I search for the strain along [001] under uniaxial stress that brings the uniaxial stress of Sn (diamond) to 0.3 GPa ± 0.1 GPa, calculating with PET-OMAD-S in UPET. I can run calculations only at the following settings: -1.6, -0.8, +0.8 and +1.6 %.

My first run is at −0.8 %. It gives −0.3 GPa.

The value so far is too low. Since more stretching needs more tensile stress, I moved to +0.8 %, which gives 0.3 GPa. This result lies within the tolerance of the target, and I stop after two runs.